The aim was to find the biaxial strain in the (100) plane that brings the strain normal to the plane of ZrHf3Se3S5 (Cm) to 0.19 %, within 0.04 %. The calculations used r2SCAN+D3(BJ) in the unnamed code. Only the settings -1, -0.5, +0.5 and +1 % can be computed.

A first calculation at +0.5 % yielded -0.20 %.

So far the result is too low. It is known that a crystal that is stretched in a plane usually gets thinner across it. The search therefore moves to -0.5 %. There the value is 0.22 %.

This run, at -0.5 %, gave 0.22 % and met the target. In total, the search took two runs.